Looking for the share of Cu replaced by Ag that gives GaCu6Sn (P-6m2) a lattice parameter c of 4.567 Å (within 0.020 Å). Using PBEsol in the unnamed code. The available settings are 0, 33.3, 66.7, 83.3 and 100 %. Nothing in between can be run.

At 0 % the value is 4.213 Å. Too low at the first run, which sat at the edge of the settings. So we can only go one way. The next run uses 33.3 %. Result: 4.256 Å.

Closer, still short. Further to 66.7 %. Result: 4.502 Å. A line through the last two points hits the target near 76 %. Closest option is 83.3 %. Got 4.573 Å. This is within the tolerance of the target. The search ends.